### Crystals with the spinel structure: selection by minimum direct gap

Using LDA in GPAW, the minimum direct gap is calculated for candidates from a set of 11 crystals with the spinel structure, one after another, until one reaches 5.34 eV within 0.20 eV. The following table summarizes the volume per atom of the candidates, as obtained in earlier calculations.

| candidate | volume per atom (Å³) |
|---|---|
| Mg2SiO4 | 9.175 |
| Y2CdSe4 | 27.009 |
| ZnAl2O4 | 9.200 |
| Mg2SnO4 | 10.879 |
| MgSc2S4 | 20.517 |
| Mg2GeO4 | 9.821 |
| Ga2CdS4 | 19.399 |
| Mg2TiO4 | 10.181 |
| ZnIn2O4 | 12.197 |
| ZnGa2O4 | 10.184 |
| Al2CoO4 | 9.215 |

The choice is guided by earlier results for crystals with the spinel structure, in which a larger volume per atom was mostly accompanied by a smaller minimum direct gap.

The calculation for ZnIn2O4, the first candidate, gives 1.43 eV.

The result lies below the target, so the search turns to Mg2SiO4, whose volume per atom of 9.175 Å³ is smaller. Its calculated value is 5.25 eV.

That result is within the tolerance, so this is the crystal that was sought.